Calculations with SevenNet-l3i5 in SevenNet are used to identify the biaxial strain in the (11-20) plane that brings the mean nearest-neighbour distance of ZrWMo2N4 (P-3m1) to 2.2169 Å, within 0.0007 Å. Only the settings -1.5, -1, -0.5 and 0 % are accessible to calculation.

The starting point is 0 %, which gives 2.2222 Å. The result so far is too high. The relation that stretching a crystal usually moves its atoms apart determines the side on which the search continues, and the calculation at -0.5 % yields 2.2172 Å. The value falls within the accepted tolerance, which brings the search to an end after two runs.